A target band gap among crystals of space group P-3m1 that contain oxygen

We search 10 crystals of space group P-3m1 that contain oxygen for a band gap of 3.5 eV, within 0.1 eV, calculating one candidate after another with LDA as implemented in Quantum ESPRESSO 7.5. The candidates and their known mean atomic mass are as follows.

| candidate | mean atomic mass (u) |
|---|---|
| SnSiO4 | 35 |
| ZnCd5O6 | 60 |
| ZrRe2O8 | 54 |
| ScGa2InO6 | 40 |
| Mg2CdO3 | 35 |
| Ba2LaAl3O9 | 43 |
| Ca5ZnO6 | 30 |
| ScGaCu2O4 | 38 |
| Sr3HfTi2O9 | 45 |
| Sc2GaInO6 | 37 |

Earlier work on crystals of space group P-3m1 that contain oxygen suggests a helpful rule for them: where the mean atomic mass is higher, the band gap is mostly smaller. This guides the choice.

1. Our first calculation, for SnSiO4, yields 1.9 eV.
2. Too low, so a lower mean atomic mass is called for. The next choice is Ca5ZnO6, at 30 u, and it yields 3.5 eV.

This crystal fits the target of 3.5 eV, which ends the search.